Screening crystals that contain bismuth for a set value of band gap

We look for a crystal among 9 crystals that contain bismuth with a band gap of 0.541 eV, to within 0.100 eV. Each run covers one candidate, with WC in Quantum ESPRESSO 7.5. The crystal structures were relaxed beforehand with r2SCAN.

Each candidate's mean atomic mass is known beforehand:

```
candidate           mean atomic mass (u)
La2Al3BiO9 (P-3m1)                 47.45
Al3GaBiAs3 (R3m)                   73.05
TaNb3Bi2As2 (Pmm2)                128.43
YBiO3 (P-3m1)                      69.18
BiBr3 (P6_3/m)                    112.17
Sr2Ca2InBi (Pmm2)                  96.53
ScBiO3 (R-3c)                      60.39
NbBiO4 (Cmmm)                      60.98
LaYSc3BiO9 (Cm)                    47.71
```

In earlier results for crystals that contain bismuth, the band gap is mostly smaller where the mean atomic mass is higher. This is used to pick candidates. The first candidate is LaYSc3BiO9, with a band gap of 3.160 eV. The result is above the target, so the next candidate has a higher mean atomic mass. BiBr3, at 112.17 u, gives 2.609 eV. Too high. We move to a higher mean atomic mass and take TaNb3Bi2As2 (128.43 u), which gives 0.000 eV. The search has ended without a match. The results so far and the search rule put the wanted mean atomic mass between 112.17 u and 128.43 u, but no untried candidate falls in that range. The closest result came from TaNb3Bi2As2, with 0.000 eV.